We want the mean nearest-neighbour distance of Ti8CN3 (C222) to equal 2.034 Å, within 0.001 Å. The setting we vary is the pressure. Each run is a PBEsol calculation in Quantum ESPRESSO. Keep in mind that only a few settings are available. They are 0, 4, 8 and 12 GPa.

Our starting point is 0 GPa. There the calculation gives 2.043 Å.

The current value is too high. Here the physics helps, since pressure usually brings the atoms closer together. The next setting is therefore 8 GPa. It gives 2.025 Å.

A linear estimate from the last two runs points to about 4.0 GPa. We cannot use that exact value. The closest setting is 4 GPa, and it gives 2.034 Å.

We have hit the target within the tolerance. The search is over.